The search described here concerns the biaxial strain in the (0001) plane at which the in-plane stress of Ti4CN3 (R-3m) attains 5.197 GPa, allowing a deviation of 1.000 GPa. It relies on calculations with CHGNet 0.3.0, run in the chgnet package. Only the settings -3, -1.5, +1.5 and +3 % are accessible to calculation.

A first calculation is carried out at -3 % and returns -10.322 GPa. It is known that more stretching needs more tensile stress. As the value at this stage is too low, the search proceeds to -1.5 %, which gives -4.693 GPa. According to a linear estimate from the last two runs, the target lies at about +1.1 %. The calculation is carried out at +1.5 %, the nearest available setting, and produces 4.683 GPa. The value falls within the accepted tolerance, which brings the search to an end after three runs.

All of the runs are collected below, in the sequence in which they were made.

| strain (%) | in-plane stress (GPa) |
|---|---|
| -3 | -10.322 |
| -1.5 | -4.693 |
| 1.5 | 4.683 |